This section looks for the share of Hf replaced by Ti at which ZrHf3S8 (P2/m) has a mean nearest-neighbour distance of 2.4790 Å. A deviation of 0.0090 Å is allowed. The calculations use PBE+D3(BJ) in GPAW. The set of possible settings is 0, 33.3, 66.7 and 100 %, and no others can be run.

A first run is made at 33.3 %. It gives 2.4977 Å. The first result is too high. It is not yet clear which way to go. To find out, a run at 66.7 % follows. It gives 2.4514 Å. Between 33.3 % and 66.7 % there is no further setting. The target of 2.4790 Å lies between their two results. Still, both are outside the tolerance. Of the two, 33.3 % comes closest with 2.4977 Å. A linear estimate gives about 47 % for the target.